Density of states near the Fermi level across films that contain zirconium: search for a target value

Candidates come from a set of 15 films that contain zirconium, and r2SCAN calculations in the unnamed code give the density of states near the Fermi level of each in turn until one reaches 1.29 states/eV per atom, within 0.03 states/eV per atom.

For each candidate, earlier calculations supply the mean nearest-neighbour distance, shown in the table that follows.

```json
[
  {"candidate": "ZrTi2N2O(110)", "crystal structure": "I4mm", "film": "10.9 Å", "mean nearest-neighbour distance (Å)": 2.103},
  {"candidate": "Zr3W2MoC6(11-20)", "crystal structure": "–", "film": "9 Å, Mo at the surface", "mean nearest-neighbour distance (Å)": 2.135},
  {"candidate": "ZrHf2TiN4(010)", "crystal structure": "C2/m", "film": "6.3 Å", "mean nearest-neighbour distance (Å)": 2.073},
  {"candidate": "ZrSi(100)", "crystal structure": "Pnma", "film": "3.5 Å", "mean nearest-neighbour distance (Å)": 2.554},
  {"candidate": "ZrO(10-11)", "crystal structure": "P-62m", "film": "5.2 Å", "mean nearest-neighbour distance (Å)": 2.098},
  {"candidate": "Zr2Sb(100)", "crystal structure": "I4/mmm", "film": "4.1 Å", "mean nearest-neighbour distance (Å)": 2.938},
  {"candidate": "ZrHfN(100)", "crystal structure": "Cmmm", "film": "3.7 Å", "mean nearest-neighbour distance (Å)": 2.193},
  {"candidate": "Zr2AlC(10-10)", "crystal structure": "P6_3/mmc", "film": "8.5 Å", "mean nearest-neighbour distance (Å)": 2.393},
  {"candidate": "Zr2Rh(101)", "crystal structure": "I4/mcm", "film": "4.2 Å", "mean nearest-neighbour distance (Å)": 2.553},
  {"candidate": "ZrTi7N4(010)", "crystal structure": "Amm2", "film": "3.5 Å", "mean nearest-neighbour distance (Å)": 2.023},
  {"candidate": "ZrTiVN3(11-20)", "crystal structure": "P3m1", "film": "4.6 Å", "mean nearest-neighbour distance (Å)": 2.017},
  {"candidate": "ZrC(110)", "crystal structure": "rock salt", "film": "9.9 Å", "mean nearest-neighbour distance (Å)": 2.226},
  {"candidate": "ZrOs(110)", "crystal structure": "CsCl type", "film": "7.0 Å", "mean nearest-neighbour distance (Å)": 2.776},
  {"candidate": "Zr2Ta10Si3(101)", "crystal structure": "–", "film": "10 Å, Zr at the surface", "mean nearest-neighbour distance (Å)": 2.596},
  {"candidate": "ZrHfTiN3(010)", "crystal structure": "Imm2", "film": "6.7 Å", "mean nearest-neighbour distance (Å)": 2.156}
]
```

For films that contain zirconium, earlier results indicate that the mean nearest-neighbour distance and the density of states near the Fermi level mostly rise together. The search therefore picks candidates by their mean nearest-neighbour distance.

We start with Zr2Rh(101), which gives 1.14 states/eV per atom. The result lies below the target. We move to a larger mean nearest-neighbour distance and take ZrOs(110) (2.776 Å), which yields 0.86 states/eV per atom. The value for ZrOs(110) departs from the target instead of approaching it, so the mean nearest-neighbour distance alone does not guide the search reliably. Further candidates follow. To bring the result up toward the target, we choose a larger mean nearest-neighbour distance: Zr2Sb(100) with 2.938 Å, giving 1.28 states/eV per atom. This meets the target of 1.29 states/eV per atom, and the search stops after three runs.